At which strain along [100] under uniaxial stress does NbMo3S8 (Imm2) attain a density of 5.12 g/cm³ within 0.01 g/cm³? I address this question with PBE+D3(BJ) in VASP. Only the settings -2.4, -1.6, -0.8 and 0 % could be computed, so the answer has to be chosen from among them.

At 0 %, the first calculation yields 5.04 g/cm³.

At this point my result was too low. It is known that stretching a crystal usually lowers its density, so the next setting I chose was -0.8 %, and it yielded 5.07 g/cm³.

A straight line through the last two runs reaches the target at about -2.13 %. The nearest available setting is -2.4 %, which gives 5.12 g/cm³.

This matches the target of 5.12 g/cm³ within the tolerance, so I stopped the search after three runs.